Identification of a crystal with a given longitudinal speed of sound among crystals that contain iodine

Calculations with PET-OMAD-S in UPET are used to find, among 13 crystals that contain iodine, one with a longitudinal speed of sound of 3.16 km/s within 0.05 km/s. Each calculation treats a single candidate.

Values of the volume per atom are available for every candidate from prior calculations. They are given in the table.

\begin{tabular}{lrr}
\hline
candidate & structure & volume per atom (Å³) \\
\hline
Cu3AgI4 & P-43m & 28.13 \\
LiI & wurtzite & 31.77 \\
CsI & rock salt & 55.55 \\
CuI & zinc blende & 26.42 \\
Rb4I3F & Pm-3m & 44.24 \\
K3NaI4 & Pm-3m & 40.69 \\
Cu4I3Br & P-43m & 25.24 \\
BaSrAsI & R3m & 37.44 \\
Na4ICl3 & Pm-3m & 25.29 \\
Li4HI3 & Pm-3m & 23.32 \\
RbI & rock salt & 48.52 \\
RbSnI3 & cubic perovskite & 45.60 \\
RbK3I4 & Pm-3m & 44.44 \\
\hline
\end{tabular}

Among crystals that contain iodine, a larger volume per atom has mostly gone with a lower longitudinal speed of sound in earlier results, and the choice is made accordingly. For Na4ICl3, the first candidate, the calculation gives 3.80 km/s. Since the value is too high, the search moves to a larger volume per atom and takes BaSrAsI (37.44 Å³), which yields 3.05 km/s. This is too low, so a crystal with a smaller volume per atom is taken next: LiI, with a volume per atom of 31.77 Å³. It gives 2.34 km/s. The rule of thumb fails for LiI, whose result moved away from the target. Factors other than the volume per atom evidently contribute, and further candidates are examined. Being below the target, the result points to a crystal with a smaller volume per atom. For CuI, with 26.42 Å³, the calculation gives 3.40 km/s. A straight line through the two latest results reaches the target at a volume per atom near 27.63 Å³. With 28.13 Å³, Cu3AgI4 is the nearest remaining candidate and gives 3.13 km/s. With this result the search among the crystals is complete, after five runs.